# Screening of films with (110) faces for a target ionisation energy

Among 14 films with (110) faces, the aim was to find one with an ionisation energy of 3.936 eV within 0.100 eV. The ionisation energy was calculated for one candidate at a time with LDA in VASP. Values of the band gap from earlier calculations are given for all candidates in the table that follows.

| candidate | crystal structure | film | band gap (eV) |
|---|---|---|---|
| AlAs(110) | zinc blende | 6.1 Å | 0.254 |
| ZnSe(110) | zinc blende | 11.8 Å | 1.698 |
| Mg2Ge(110) | antifluorite | 9.0 Å | 0.236 |
| LuScAl2N4(110) | – | 8 Å, Lu at the surface | 0.684 |
| BP(110) | zinc blende | 6.4 Å | 0.473 |
| GaCuSe2(110) | I-42d | 5.9 Å | 0.518 |
| GaN(110) | zinc blende | 9.5 Å | 1.683 |
| SrF2(110) | fluorite | 6.0 Å | 5.456 |
| Mg3Cd2O5(110) | – | 8 Å, Cd at the surface | 0.888 |
| CdTe(110) | zinc blende | 9.1 Å | 1.392 |
| K2Se3(110) | Cmc2_1 | 17.9 Å | 0.783 |
| Cd2SeS(110) | P4/mmm | 5.5 Å | 0.556 |
| AlN(110) | zinc blende | 9.2 Å | 2.687 |
| BN(110) | zinc blende | 12.8 Å | 2.403 |

Candidates were selected using the trend found earlier for films with (110) faces: a larger band gap mostly came with a higher ionisation energy.

The initial candidate, Cd2SeS(110), gave an ionisation energy of 5.434 eV.

Since the value exceeded the target, the next candidate had a smaller band gap. This was Mg2Ge(110) (0.236 eV), which gave 3.980 eV.

With this result, the crystal that was looked for had been found.